The aim here is to find the strain along [0001] under uniaxial stress at which the volume per atom of CrWN2 (P-3m1) comes to 9.32 Å³, within 0.01 Å³. Each step is a SevenNet-l3i5 calculation run in SevenNet. Since calculations could be done at -2, -1, 0, +1 and +2 % only, the question must be answered among these values.

Starting at -2 %, we find 9.10 Å³.
0 % is the next choice: the value is too low, and stretching a crystal usually gives it more volume. It yields 9.19 Å³.
From a straight line through the two latest points, the target should lie at roughly +2.9 %. A run at +2 %, the nearest setting to this, yields 9.32 Å³.
The result is therefore acceptable and no further runs are needed.